### Search among sheets that contain gallium for a target band gap

A crystal with a band gap of 0.8 eV, to within 0.1 eV, is to be found among 11 sheets that contain gallium. Each candidate is calculated in turn with PBEsol+D3 in SIESTA 5.4.2.

Values of the mean nearest-neighbour distance from earlier calculations are given below for all candidates.

```
candidate                           form  mean nearest-neighbour distance (Å)
GaS                         single layer                                 2.34
Ga2TeSe                         3 layers                                 2.50
GaTe                        single layer                                 2.55
Ga2SeS               parallel, S over Ga                                 2.40
Ga4SeS3                         2 layers                                 2.36
GaInS2                      single layer                                 2.44
GaSe                        single layer                                 2.45
Ga5InTe5Se                  single layer                                 2.57
GaInTe2          turned 180°, Te over In                                 2.68
AlGa10InTe10Se2             single layer                                 2.55
AlGa5Te5Se                  single layer                                 2.53
```

A trend known from earlier results for sheets that contain gallium was used: a larger mean nearest-neighbour distance mostly goes with a smaller band gap. The first candidate is GaS, and its band gap comes out as 2.6 eV. A crystal with a larger mean nearest-neighbour distance is required, as the last value is too high. GaInTe2, whose mean nearest-neighbour distance is 2.68 Å, yields 0.8 eV. The target of 0.8 eV is matched within the tolerance by this crystal, and the search was closed after two runs.